We ask at which pressure the lattice parameter b of Mg2ZnC3N6 (C2/m) reaches 9.3266 Å, within 0.0200 Å, and answer with HSE06 calculations in the unnamed plane-wave code. Here the calculation accepts only a few settings, namely 0, 4, 8 and 16 GPa.

Our first setting is 0 GPa. It gives 9.8096 Å. The last value is too high, and pressure usually shortens the lattice parameters. So we step to 4 GPa, where the calculation returns 9.6453 Å. We fit a straight line to the last two runs and read off about 11.8 GPa. The run at 8 GPa, nearest to that, gives 9.5306 Å. A straight line through the last two runs reaches the target at about 15.1 GPa. The nearest available setting is 16 GPa, which gives 9.3194 Å. This result meets the target within the tolerance, and the search ends.